At what number of layers does the ionisation energy of SnSe2 (CdI2 type) come to 5.99 eV, within 0.01 eV? To find out, we ran vdW-DF-cx calculations in VASP at several settings. The crystal structures used here had been relaxed beforehand with PBE+D3(BJ). Runs are only possible at the following settings: 1, 2, 3 and 5 layers.

At 1 layer, the first calculation yields 6.05 eV. The first run used the setting at the very end of the range, and its result came out too high. That leaves only the settings on one side of it, so the next run used 2 layers, which gave 6.03 eV.

That moved in the right direction without reaching the target, so we continue to 3 layers and get 5.99 eV. With that, the result sits within the tolerance of the target, and the search closes after three runs.

For reference, all of these runs are collected here in the order in which they were made.

```json
[
  {"layers": 1, "ionisation energy (eV)": 6.05},
  {"layers": 2, "ionisation energy (eV)": 6.03},
  {"layers": 3, "ionisation energy (eV)": 5.99}
]
```